# Screening of crystals that contain bromine for a specified band gap

This memo sets out a search among 13 crystals that contain bromine for a band gap of 4.4 eV within 0.2 eV, calculating one candidate at a time with PBE in VASP 6.6.1. The formation energy of each candidate is known from earlier calculations and is listed below.

```
candidate             formation energy (eV/atom)
K2SnBr6 (P2_1/c)                           −1.29
In4Tl4IBr4Cl3 (I4mm)                       −0.81
Ag2Au3BrCl4 (R3m)                          −0.12
Li2BrCl (P4/mmm)                           −1.72
CsHgIBr2 (P4/mmm)                          −1.00
Sc2PBr2Cl (Pmmm)                           −1.40
Cs6ZnCdBr10 (I-42m)                        −1.62
Cs2TlBiBr6 (Fm-3m)                         −1.32
K5Br4Cl (I4/mmm)                           −1.86
Na4BrCl3 (I4/mmm)                          −1.78
Sr2Bi2BrClO4 (Amm2)                        −2.01
WMoBr2N2 (P-6m2)                            0.36
Ni2BrN (P3m1)                               0.25
```

Among crystals that contain bromine, a higher formation energy has generally gone with a smaller band gap in earlier results, and the search is steered accordingly.

The first candidate is Ag2Au3BrCl4, with a band gap of 0.0 eV. The value falls short of the target. We therefore moved to K5Br4Cl, whose formation energy is lower at −1.86 eV/atom, and obtained 4.4 eV. The result lies within tolerance of the target of 4.4 eV, so the search closes with this crystal.